The question is which strain along [1-100] under uniaxial stress brings the mean nearest-neighbour distance of SiC (R3m) to 1.8808 Å, within 0.0007 Å. Calculations with PET-OMAD-S+D3(BJ) in UPET answer it. Runs are possible only at -1.2, 0, +1.2 and +2.4 %.

At 0 %, the first result is 1.8752 Å. The value so far is too low. It is known that stretching a crystal usually moves its atoms apart. This points to +1.2 %. The run there gave 1.8787 Å.

The linear estimate from the last two runs is about +1.9 %. The closest setting on offer is +2.4 %. The result is 1.8804 Å. The result lies within the tolerance. No further runs are needed.